For SiGeN2O (P2_1), the question was at which biaxial strain in the (010) plane its band gap would equal 3.918 eV, to within 0.020 eV. Runs with PBEsol in Quantum ESPRESSO were made to answer it. Runs could be performed only at -1.5, -0.75, 0, +0.75 and +1.5 %.

The first run, at 0 %, gave 3.806 eV.

The value lay below the target, but one run did not indicate the direction of change. A second run at -0.75 % gave 3.869 eV.

Drawing a straight line through the last two results placed the target near -1.33 %. The closest setting available was -1.5 %, and it gave 3.912 eV.

The search was therefore finished, having reached 3.918 eV within the tolerance.